# Finding a target density among crystals that contain silicon

This search goes through 10 crystals that contain silicon to find a density of 7.2 g/cm³, within 0.3 g/cm³. We calculate the density with SevenNet-0 in SevenNet for one crystal at a time.

For every candidate, we already know the mean atomic mass, listed here:

| candidate | structure | mean atomic mass (u) |
|---|---|---|
| MgSiN2 | R3m | 20.1 |
| NiPdSiGe | Pmc2_1 | 66.5 |
| Zn2SiSnO6 | P2_1/c | 37.4 |
| ZrHfSi2O8 | I-4m2 | 37.8 |
| Si5GeSn3C9 | P31m | 37.6 |
| NiPtSi | I-4m2 | 94.0 |
| K2La2SiC3O12 | Pm | 30.6 |
| TaSiGe | I4mm | 93.9 |
| TaSi2C3 | P3m1 | 45.5 |
| TaAlSi2O8 | I-4m2 | 32.7 |

Earlier results for crystals that contain silicon guide the search. In these crystals, the density is mostly higher when the mean atomic mass is higher.

The first candidate, TaAlSi2O8, gives 5.4 g/cm³.

This is too low, so the next candidate has a higher mean atomic mass: TaSi2C3, with 45.5 u. It gives 6.5 g/cm³.

A higher mean atomic mass should raise the value, so we try NiPdSiGe (66.5 u) and find 7.7 g/cm³.

The results collected so far and the rule behind the search point to a mean atomic mass between 45.5 u and 66.5 u. The untried candidates do not reach into this window, so the search closes without a find. Of the crystals computed, NiPdSiGe comes closest, with 7.7 g/cm³.